Density of SiC (P6_3mc) as a function of biaxial strain in the (10-10) plane

Goal: find the biaxial strain in the (10-10) plane at which the density of SiC (P6_3mc) reaches 3.188 g/cm³, within 0.004 g/cm³. Calculations with PBEsol in VASP are used to answer this. Available settings for the runs: -0.5, 0, +0.5 and +1 %, and no others.

Starting point 0 % yields 3.216 g/cm³. Current result is too high, and stretching a crystal usually lowers its density. That points to +0.5 %, which comes out at 3.190 g/cm³. Close enough to 3.188 g/cm³. Done after two runs.